## Finding a crystal with a chosen formation energy among crystals that contain silicon

In this example we had 13 crystals that contain silicon and wanted to find one with a formation energy of -3.05 eV/atom, within 0.10 eV/atom. We calculated the formation energy with LDA in CP2K, one candidate at a time.

Before starting, we collected the volume per atom of every candidate from earlier calculations, as shown in the following table.

```
candidate	structure	volume per atom (Å³)
ScInSi2O7	C2	11.457
Si5GeC4	P3m1	12.064
MgSiAsP	R3m	21.882
CoNiSi4	P4/nmm	12.343
CoNi3Si2	P2_1/m	10.241
Mg2SiO4	spinel	9.249
Si3Sn2C3	Pm	16.223
Co3Ni2Si10	C2/m	12.302
MnSi2	I4/mmm	11.226
Ni3Si	Cu3Au type	10.066
Si3Ge3N8	Cc	11.126
Ni2Si	P6_3/mmc	10.301
Si5Sn	C2/m	21.450
```

From earlier results we knew that, for crystals that contain silicon, the formation energy mostly rose with the volume per atom. So when we needed a higher formation energy, we looked at candidates with a larger volume per atom.

The search started with Co3Ni2Si10. The calculation gave -0.50 eV/atom. We were above the target. Following the rule of thumb, we tried Mg2SiO4, whose volume per atom of 9.249 Å³ is smaller. The result was -2.98 eV/atom. Its result fell within the tolerance of the target, and we ended the search after two runs.